### Which of the crystals that contain iron has the desired formation energy?

Which of 10 crystals that contain iron has a formation energy of -1.57 eV/atom, within 0.04 eV/atom? The formation energy is calculated with PBE in VASP 6.6.1, one candidate at a time.

Each candidate's mean nearest-neighbour distance is known from earlier work of this kind and is shown in the following table.

| candidate | mean nearest-neighbour distance (Å) |
|---|---|
| MgFeS2O8 (Amm2) | 1.57 |
| FeIrBi2O6 (P4mm) | 2.06 |
| Fe3Cu3Sn2 (P-6m2) | 2.58 |
| MnFeCoS4 (Imma) | 2.21 |
| MnFeCoNi (Pmmn) | 2.44 |
| Fe2Co2Ni3 (I4mm) | 2.49 |
| NbFe6Ge6 (P6/mmm) | 2.52 |
| RbFeNiAs2 (I-4m2) | 2.57 |
| FeNi4Pd2Pt (P4mm) | 2.54 |
| MnCr4FeB4 (P4/m) | 2.04 |

For crystals that contain iron, earlier work suggests a general tendency: where the mean nearest-neighbour distance is larger, the formation energy is mostly higher as well. The search makes use of this.

1. The first calculation, for FeNi4Pd2Pt, yields -0.05 eV/atom.
2. The result exceeds the target, and the search turns to a smaller mean nearest-neighbour distance. The choice is MgFeS2O8, at 1.57 Å, which yields -1.60 eV/atom.

With this value close to -1.57 eV/atom, the search has found its crystal after two runs.